I had 10 crystals of space group P-3m1 and wanted one with an elastic constant C11 of 69.86 GPa, give or take 3.00 GPa. Using rev-vdW-DF2 in CP2K 2026.2, I calculated the elastic constant C11 for one candidate after another. For each candidate, the mean nearest-neighbour distance is known from earlier calculations. Here are the values.

| candidate | mean nearest-neighbour distance (Å) |
|---|---|
| HfSnSe4 | 2.7248 |
| HfSeS | 2.6124 |
| Sr2Bi2Se5 | 3.0218 |
| Sc4GeTe7 | 2.9039 |
| Cd2Bi2Se5 | 2.8783 |
| CdBi4Te7 | 3.1204 |
| MoSeS | 2.4711 |
| HfSnS4 | 2.5822 |
| Ba2Bi2Se5 | 3.1099 |
| TiSeS | 2.5111 |

To pick the next candidate, I leaned on a pattern seen in earlier results for crystals of space group P-3m1: where the mean nearest-neighbour distance is larger, the elastic constant C11 is mostly lower.

First up is Sc4GeTe7, with an elastic constant C11 of 79.05 GPa. That is too high, so next comes a crystal with a larger mean nearest-neighbour distance: Sr2Bi2Se5, with 3.0218 Å. It gives 79.86 GPa. With Sr2Bi2Se5, the value went the wrong way despite the rule of thumb. Clearly the mean nearest-neighbour distance is not the whole story, and the search continues. Since the value is too high, I chose Ba2Bi2Se5, with a mean nearest-neighbour distance of 3.1099 Å, which is larger. The result is 71.69 GPa. That value is what I was looking for, so the search ends with this crystal.